# Target density for K4AgAuBi2 (C2/m): search over biaxial strain in the (100) plane

At which biaxial strain in the (100) plane does the density of K4AgAuBi2 (C2/m) reach 4.923 g/cm³, within 0.006 g/cm³? We answer this with PBE calculations in GPAW. Runs are possible only at -1, -0.5, 0, +0.5 and +1 %, so the answer is limited to these settings.

Starting from −1 %, the calculation returns 5.043 g/cm³.

Setting 0 % is tried next and gives 4.982 g/cm³. The choice follows from the last result being too high, since stretching a crystal usually lowers its density.

A straight line through the last two runs reaches the target at about +0.97 %. The nearest available setting is +1 %, which gives 4.923 g/cm³.

With this, the target is met and the search is complete.